**Which of the crystals that contain hafnium has the wanted formation energy**

Which of 8 crystals that contain hafnium has a formation energy of -2.4165 eV/atom, within 0.0500 eV/atom? We calculate the formation energy for one candidate at a time with PBEsol in GPAW.

We already have the mean atomic mass for all candidates. The table lists it.

```json
[
  {"candidate": "Hf2TiC2O", "structure": "I4/mmm", "mean atomic mass (u)": 74},
  {"candidate": "ZrHfPb2O6", "structure": "P4/mmm", "mean atomic mass (u)": 78},
  {"candidate": "ZrHf3O8", "structure": "P-42m", "mean atomic mass (u)": 63},
  {"candidate": "Hf3TiN4", "structure": "Pm-3m", "mean atomic mass (u)": 80},
  {"candidate": "HfRuPb2O6", "structure": "Fm-3m", "mean atomic mass (u)": 79},
  {"candidate": "HfGe2Sn", "structure": "P-4m2", "mean atomic mass (u)": 111},
  {"candidate": "La2HfCuS6", "structure": "Fm-3m", "mean atomic mass (u)": 71},
  {"candidate": "HfSi2GeO8", "structure": "Imm2", "mean atomic mass (u)": 36}
]
```

In crystals that contain hafnium, a higher mean atomic mass tends to come with a higher formation energy. Earlier results show this, and it steers the next pick. The first calculation, for HfGe2Sn, gives a formation energy of 0.3353 eV/atom. We need to come down, so we choose ZrHf3O8, whose mean atomic mass is lower, at 63 u. This gives -3.5245 eV/atom. With a straight line through the last two results, we expect the target near a mean atomic mass of 77 u. We take ZrHfPb2O6 (78 u) and get -2.5080 eV/atom. A straight line through the last two results puts the target at a mean atomic mass of about 79 u. The closest remaining candidate is HfRuPb2O6, at 79 u. It gives -1.7723 eV/atom. After four runs, no crystal reached the target of -2.4165 eV/atom. The results and the search rule point to a mean atomic mass between 78 u and 79 u. None of the untried candidates falls there. The closest was ZrHfPb2O6, with -2.5080 eV/atom.